Using MACE-MPA-0 in MACE, we search for the strain along [111] under uniaxial stress that brings the mean nearest-neighbour distance of HgF2 (fluorite) to 2.42 Å, accepting any result within 0.01 Å. The setup allows runs at -2.4, -1.6, -0.8 and 0 % only, and nothing in between.

A first run at 0 % yields 2.46 Å. Our current value was too high. Physics helps here: stretching a crystal usually moves its atoms apart. That fixes the side of the next setting, -0.8 %, and the run there gave 2.44 Å. The last two runs define a straight line that crosses the target at about -1.60 %. At -1.6 %, the closest setting we can use, the result is 2.42 Å. That result falls inside the tolerance, and the search ends after three runs.